The aim here is to find the strain along [010] under uniaxial stress at which Zr6HfTiN8 (P2/m) attains a transverse strain of 0.4 %, to within 0.1 %. The answer comes from calculations with SevenNet-l3i5, run in SevenNet. Calculations are available only at the following settings: -3, -1.5, +1.5 and +3 %.

The search begins at +1.5 %, where the result is -0.5 %. It is well established that a crystal that is stretched in one direction usually shrinks across it. As the current result was too low, the setting -1.5 % was the sensible next choice, and it returned 0.5 %. The result falls within the tolerance, which concludes the search. An interpolation between the calculated points places the exact value of 0.4 % near -1.20 %.